One candidate at a time, the minimum direct gap of 12 crystals that contain sulfur is calculated with G0W0@PBEsol in VASP until one lies within 0.10 eV of 3.60 eV. Relaxation of the crystal structures had been done beforehand with PBEsol. For every candidate, the known mean atomic mass is given in the following table.

```
candidate   structure  mean atomic mass (u)
BaHfSO2        P4/mmm                  76.0
LiScS2           R-3m                  29.0
Mg3CdS4         P-43m                  39.2
CaHfSO2        P4/mmm                  56.5
MgCd3Se2S2       P3m1                  72.9
RbLaS2           R-3m                  72.1
Zn3CdTeS3        P3m1                  66.5
Cu3TeS3Cl         R3m                  56.2
CsNaS          P4/nmm                  62.7
HgSO4           F-43m                  49.4
NaPt2S3          R-3m                  84.9
BeS          wurtzite                  20.5
```

Among crystals that contain sulfur, a higher mean atomic mass has mostly gone with a smaller minimum direct gap in earlier results. The choice of candidates follows this trend.

A first calculation, for CaHfSO2, yields a minimum direct gap of 4.18 eV. Since the result is above the target, the next candidate has a higher mean atomic mass. The choice is CsNaS (62.7 u), which gives 4.25 eV. Moving away from the target, the result for CsNaS goes against the rule of thumb, and the mean atomic mass is evidently not all that counts. The search goes on. With the result too high, RbLaS2 is chosen for its higher mean atomic mass of 72.1 u. It yields 4.00 eV. This is too high, so a crystal with a higher mean atomic mass is next: BaHfSO2, with 76.0 u. It gives 3.55 eV. Its value matches the target of 3.60 eV within the tolerance, so the search ends here.